# Finding a chosen ionisation energy among sheets that contain platinum

Here the question is which of 11 sheets that contain platinum gives an ionisation energy of 6.954 eV. A deviation of 0.040 eV is allowed. The ionisation energy is calculated candidate by candidate, using LDA in GPAW 26.7.0. The table below shows the band gap for each candidate. These values come from earlier calculations.

```
candidate                       form  band gap (eV)
PtO2           turned 180°, O over O            1.5
Pt2SnTe4S2              single layer            1.1
PtSnSe4                 single layer            0.7
PtS2                        2 layers            0.7
Zr2PtSe6                single layer            0.5
Zr2PtSnS8               single layer            0.8
Pt2SnSe4S2              single layer            1.7
Pt2SnTe2Se2S2           single layer            1.3
PtSnS4                  single layer            1.1
PtSe2                   single layer            1.3
PtSnSeS3                single layer            0.9
```

Earlier results for sheets that contain platinum show a trend. Those with a larger band gap mostly have a higher ionisation energy. This guides the choice. The first calculation is for PtS2. It gives an ionisation energy of 5.600 eV. That is too low. So the next crystal should have a larger band gap. The choice is PtO2, with a band gap of 1.5 eV. It gives 6.928 eV. This crystal meets the target of 6.954 eV. The search is complete.